In this example we wanted to know at which biaxial strain in the (100) plane the volume per atom of Al3GaO6 (Cm) reached 9.939 Å³, within 0.020 Å³. We answered this with PBE calculations in VASP. We restricted ourselves to -2, -1, 0, +1 and +2 %, because no calculations could be carried out at any other setting.

We began with a run at 0 %, which gave 10.032 Å³. At this point the value was too high. We knew that stretching a crystal usually gives it more volume, so we chose −1 % as the next setting, on the side that this pointed to. It gave 9.941 Å³. This was within the tolerance, so the search stopped here.